### Crystals that contain zinc: looking for a chosen minimum direct gap

Which of 9 crystals that contain zinc has a minimum direct gap of 1.80 eV, within 0.05 eV? We calculate the minimum direct gap one candidate at a time with PBEsol in VASP.

The table below lists the volume per atom for each candidate, taken from earlier calculations.

```
candidate,structure,volume per atom (Å³)
Na2HfZnO4,C2/m,11.496
Zn3TeSeS,Imm2,23.057
Zn3BeO4,P3m1,10.611
ZnCu2SiSe2S2,C2,19.108
MgZn2O3,P-3m1,9.614
Sc2ZnGeO6,I4/m,10.365
Zn2Cd2Te2SeS,P3m1,27.197
Zn5Te4S,R3m,26.157
MgZn6CdO8,Cm,12.348
```

Earlier results for crystals that contain zinc show that those with a larger volume per atom mostly have a smaller minimum direct gap, which helps choose where to look next.

To start, we calculate Zn3TeSeS and get 1.04 eV. Too low a value calls for a smaller volume per atom. The candidate ZnCu2SiSe2S2, with 19.108 Å³, is calculated next and gives 0.82 eV. With ZnCu2SiSe2S2, the result went the wrong way despite the rule of thumb. The volume per atom is not the whole story, but we continue. Since the value is too low, Zn3BeO4 is chosen next for its smaller volume per atom, 10.611 Å³. It gives 1.23 eV. That is too low, so a crystal with a smaller volume per atom is next: MgZn2O3, whose volume per atom is 9.614 Å³. It gives 1.83 eV. With that, the crystal we were after is found, after four runs.